### Finding the share of Ge replaced by Si that gives Ge3Sn3N8 (Imm2) the wanted lattice parameter c

Here the target is a lattice parameter c of 8.4112 Å for Ge3Sn3N8 (Imm2), within 0.0100 Å, and the quantity we vary is the share of Ge replaced by Si. Calculations are done with SevenNet-l3i5+D3(BJ) in SevenNet 0.13.0. Keep in mind that calculations are available only at 0, 33.3, 66.7 and 100 %, so the answer has to be one of these settings.

The first run, at 66.7 %, gives 8.4928 Å. Too high. To learn which direction helps, we make a second run at 100 % and obtain 8.4158 Å. The target is met within the tolerance, and the search is complete.